The density of crystals of space group Cmmm that contain platinum and the search for a given value

Which of 11 crystals of space group Cmmm that contain platinum has a density of 13.5 g/cm³, within 0.1 g/cm³? To find out, I calculated the density of the candidates one at a time with PBE in VASP. Each candidate's mean atomic mass, known in advance, is given below:

| candidate | mean atomic mass (u) |
|---|---|
| Fe3Ni2Pt | 80 |
| MnFe6Pt | 73 |
| Al3PtRh2 | 80 |
| LaNi2Pt3 | 140 |
| Fe5NiPt2 | 91 |
| Fe5CuPt2 | 92 |
| SrPd4Pt | 118 |
| Al6CoPt5 | 100 |
| Fe9Pt2Ge | 80 |
| Fe2Ni3Pt3 | 109 |
| PtIrO4 | 75 |

To choose the next candidate, I relied on earlier results for crystals of space group Cmmm that contain platinum: those with a higher mean atomic mass mostly show a higher density.

1. The search began with Fe9Pt2Ge, which gave 10.6 g/cm³.
2. That is too low, so I took a crystal with a higher mean atomic mass next: SrPd4Pt, with a mean atomic mass of 118 u. It gave 10.3 g/cm³.
3. This went against the rule of thumb: with SrPd4Pt, the value moved further from the target. Evidently the mean atomic mass is not the only factor, and I continued. As the value was too low, I moved to LaNi2Pt3, whose mean atomic mass of 140 u is higher. It gave 13.5 g/cm³.

That result identifies the crystal I was looking for, and no further candidates were examined.